## Search over the biaxial strain in the (0001) plane for a target density of Zn5Se4S (R3m)

At which biaxial strain in the (0001) plane does the density of Zn5Se4S (R3m) come to 5.10 g/cm³, within 0.01 g/cm³? This is determined with WC in SIESTA 5.4.2. No settings other than -0.5, 0, +0.5 and +1 % were considered in the runs.

The search is started at 0 %, which gives 5.16 g/cm³. It is known that stretching a crystal usually lowers its density. As the current value is too high, +0.5 % is run next and gives 5.13 g/cm³.

From the last two runs, a straight line suggests about +1.00 %. The closest setting available is +1 %, which yields 5.10 g/cm³. This is within the tolerance, and the search is ended.